Share of Te replaced by Se required for a target lattice parameter a in Cd5Te4S (R3m)

Calculations with PET-OMat-S in UPET determine the share of Te replaced by Se at which Cd5Te4S (R3m) has a lattice parameter a of 7.53 Å, to within 0.02 Å. The available settings are limited to 0, 25, 62.5, 75 and 100 %.

The search begins at 75 %, with a result of 7.63 Å. Above target, direction not yet known. A second run at 62.5 % yields 7.68 Å. A straight line through the last two runs reaches the target at about 100 %. The nearest available setting, 100 %, gives 7.53 Å. The run at 100 % meets the target of 7.53 Å with 7.53 Å, after three runs.